Find the share of Ge replaced by Si that brings the lattice parameter a of GeO2 (Pbcn) to 4.2015 Å within 0.0100 Å. Calculations use r2SCAN in VASP 6.6.1. Only 0, 25, 50, 75 and 100 % may be used as settings for the runs.

We start at 25 % and obtain 4.2555 Å. The value is above the target. With a single run the direction is unknown, so we try 50 %, which gives 4.1958 Å. That is close enough to the target, so we stop here. By interpolation, the setting for exactly 4.2015 Å is about 47.6 %.